## Searching crystals that contain carbon for a target volume per atom

Question: which of 14 crystals that contain carbon has a volume per atom of 15.08 Å³, within 0.50 Å³? The volume per atom is calculated one candidate at a time with PBE+D3 in CP2K.

The table lists the mean atomic mass, known beforehand, for each candidate.

```
candidate      structure  mean atomic mass (u)
MgCO3               R-3c                  16.9
Si2GeC                Cm                  35.2
Si5SnC6             P3m1                  27.6
Si2Ge3C             Imm2                  47.7
ZnAlC       half-Heusler                  34.8
Ag2CO3            P2_1/m                  46.0
CuTeCN               R3m                  54.3
Si2Ge3Sn2C            Pm                  65.4
SiC             wurtzite                  20.0
Sn6C5               C2/m                  70.2
SiC                 R-3m                  20.0
CuSeCN               R3m                  42.1
MgAl2C2            P-3m1                  20.5
GeSnPb5C5             Cm                 107.3
```

The choice of candidates follows a trend seen earlier for crystals that contain carbon. Those with a higher mean atomic mass mostly have a larger volume per atom. First candidate: CuSeCN, volume per atom 19.60 Å³. Too high. MgCO3, whose mean atomic mass is 16.9 u, is lower in mean atomic mass and gives 9.73 Å³. Linear estimate: target near mean atomic mass 30.6 u. Si5SnC6, at 27.6 u, is closest among those left and gives 11.29 Å³. To bring the value up, Si2GeC is chosen for its higher mean atomic mass (35.2 u). Result: 15.23 Å³. The result is close enough to 15.08 Å³, and the search ends with this crystal.